### Setting the volume per atom of LuYZrTa (Pmm2) through the choice of biaxial strain in the (001) plane

At which biaxial strain in the (001) plane does the volume per atom of LuYZrTa (Pmm2) come to 24.09 Å³, within 0.03 Å³? This is determined with r2SCAN in VASP 6.6.1. Calculations are available only at -2.25, -1.5, -0.75 and 0 %.

The calculation at -0.75 % comes first and gives 24.47 Å³. The value so far is too high. Since stretching a crystal usually gives it more volume, the next setting is -1.5 %, which gives 24.29 Å³. A linear estimate from the last two runs puts the target at about -2.33 %. The nearest setting available is -2.25 %, which gives 24.11 Å³. This lies within tolerance, so the search stops after three runs.